We seek, among 13 crystals that contain indium, one whose band gap is 3.13 eV within 0.09 eV, calculating the band gap of one candidate at a time with HSE06@PBE in GPAW 26.7.0. Structures: relaxed with PBE before these calculations.

The mean atomic mass of each candidate is already known:

```
candidate,structure,mean atomic mass (u)
Mg2In2O5,P6_3/mmc,40
LiInO2,R-3m,38
Al3GaInAs3P2,Cm,55
Ga5InAs3P3,P3m1,65
AlGa4In3O12,P-3m1,42
AlIn3P4,Pmm2,62
AlInO3,Cm,38
Al3Ga2InN6,P1,35
AlGaIn2AsP3,Cm,62
Al2Ga3InN6,Pm,38
Zn4AlInO7,P6_3/mmc,40
GaInN2,Ima2,53
Al2GaIn5P8,Amm2,59
```

The choice is guided by earlier results for crystals that contain indium, in which those with a higher mean atomic mass mostly have a smaller band gap.

The first candidate is Al3Ga2InN6. Its band gap: 3.44 eV. The result exceeds the target. Next: AlInO3, whose mean atomic mass is higher (38 u). Result: 3.45 eV. With AlInO3, the result moved away from the target. The rule of thumb fails here, so mean atomic mass is not the only factor. The search continues. Since the last result is too high, the next candidate has a higher mean atomic mass: AlGa4In3O12, at 42 u, giving 3.13 eV. This crystal is the one sought, and the search ends.